At which biaxial strain in the plane normal to [001] does the volume per atom of Be12Mo (I4/mmm) reach 8.25 Å³, within 0.02 Å³? This is determined by calculations with PBEsol in the unnamed code. No settings other than -3.98, -0.43, 0 and +0.26 % were considered in the calculations.

The search is started at 0 %, where 8.30 Å³ is obtained.

The next run used −3.98 %, which gave 7.73 Å³. This setting was chosen on the side indicated by physics, since stretching a crystal usually gives it more volume and the preceding value was too high.

The last two runs, joined by a straight line, place the target at about −0.35 %. At −0.43 %, the nearest setting available, 8.24 Å³ is obtained.

The deviation from the target is within the tolerance. The search was therefore closed.